Using VASP 6.6.1 with PBEsol, runs at several values of the biaxial strain in the (001) plane are made until the volume per atom of MgS (rock salt) is within 0.05 Å³ of 17.58 Å³. Runs are available only at the following settings: -2, -1, 0, +1 and +2 %.

The first run, at 0 %, gives 17.36 Å³.

At this point the value is too low. We know that stretching a crystal usually gives it more volume. Following that, the next choice is +2 %, and the result is 17.87 Å³.

A linear estimate based on the last two runs suggests +0.9 %. Since +1 % is the nearest setting available, that is where the next run goes. It gives 17.61 Å³.

This is close enough to 17.58 Å³, so no further runs are needed.

Each run described above appears in the table below, in the order in which it was carried out.

```
strain (%)  volume per atom (Å³)
0                          17.36
2                          17.87
1                          17.61
```